# Locating the strain along [11-20] under uniaxial stress at which WMoTeSe3 (P3m1) reaches a target effective hole mass

We want to find the strain along [11-20] under uniaxial stress at which WMoTeSe3 (P3m1) has an effective hole mass of 1.291 mₑ, give or take 0.006 mₑ. The runs use rev-vdW-DF2 in CP2K. Keep in mind that calculations can be run only at -2.25, -1.5, -0.75 and 0 %, so the answer has to be one of these settings.

The first run, at 0 %, gives 1.163 mₑ. Since the first run, at the very edge of the range, fell short of the target, the search could only move one way. The run at -0.75 % followed and returned 1.200 mₑ.

From the last two runs, a linear estimate gives about -2.59 %. At -2.25 %, the nearest available setting, the result is 1.290 mₑ. At -2.25 % we obtain 1.290 mₑ, close enough to 1.291 mₑ. That ends the search after three runs.